### Which of the crystals of two elements has the wanted transverse speed of sound

There are 10 crystals of two elements to choose from. The target is a transverse speed of sound of 3.123 km/s, with a tolerance of 0.060 km/s. The candidates are calculated one after another with MACE-MPA-0 in MACE.

The table below lists the volume per atom of each candidate. These values come from earlier calculations.

\begin{tabular}{lrr}
\hline
candidate & structure & volume per atom (Å³) \\
\hline
CoPd5 & C2/m & 14.875 \\
CuIr2 & I4/mcm & 13.742 \\
Fe4Ni & R-3m & 11.782 \\
ZrS2 & I-42d & 30.784 \\
Bi2O5 & Cmmm & 17.920 \\
Co3Rh & Pmm2 & 11.918 \\
Ga2Fe & P4/mmm & 14.776 \\
CsP2 & cubic Laves & 24.227 \\
GeSb7 & R3m & 31.306 \\
VPt3 & Cu3Au type & 15.108 \\
\hline
\end{tabular}

Among crystals of two elements, a larger volume per atom mostly goes with a lower transverse speed of sound. This is known from earlier results. It helps us choose the next candidate.

First, Bi2O5 is calculated. The result is 1.758 km/s. The value lies below the target. A crystal with a smaller volume per atom is therefore next. This is Fe4Ni, at 11.782 Å³. The result is 3.105 km/s. The target of 3.123 km/s is met within the tolerance. The search over crystals took two runs.